At which pressure does the Fermi velocity of V2CO (R-3m) reach 4.297 ×10⁵ m/s, to within 0.007 ×10⁵ m/s? We answer this with PBEsol calculations in VASP 6.6.1. The set of possible settings is limited to 0, 1.5, 3 and 6 GPa.

Our first run is at 0 GPa. It yields 4.250 ×10⁵ m/s. Since the first run already used a setting at the edge of the range and gave too low a value, only one direction is left. The run with 3 GPa gives 4.319 ×10⁵ m/s. A linear estimate from the last two runs puts the target near 2.0 GPa. We run at 1.5 GPa, the closest setting available, and get 4.285 ×10⁵ m/s. No setting meets the target of 4.297 ×10⁵ m/s. The neighbouring settings 1.5 GPa and 3 GPa give results on either side of it, but neither falls within the tolerance. The closer one is 1.5 GPa, with 4.285 ×10⁵ m/s. A straight line between the two results reaches the target at about 2.0 GPa.

The runs described above are listed here in the sequence in which they were done.

```
pressure (GPa)  mean Fermi velocity (×10⁵ m/s)
0                                        4.250
3                                        4.319
1.5                                      4.285
```